The volume per atom of GaP (zinc blende) and the share of Ga replaced by Al that delivers it

Our target is a volume per atom of 21.465 Å³ for GaP (zinc blende), within 0.020 Å³, and the setting to vary is the share of Ga replaced by Al. Each run is a revPBE calculation in GPAW. Only certain settings are open to the calculations here, namely 0, 25, 50, 75 and 100 %.

At 75 %, the starting point, the result is 21.346 Å³. This is below the target, but one run alone cannot say in which direction to move. A second run at 100 % gives 21.235 Å³.

On a straight line through the last two points, the target falls at about 48 %. The closest setting we can use is 50 %, and it yields 21.457 Å³. That is within the tolerance, so the search stops here.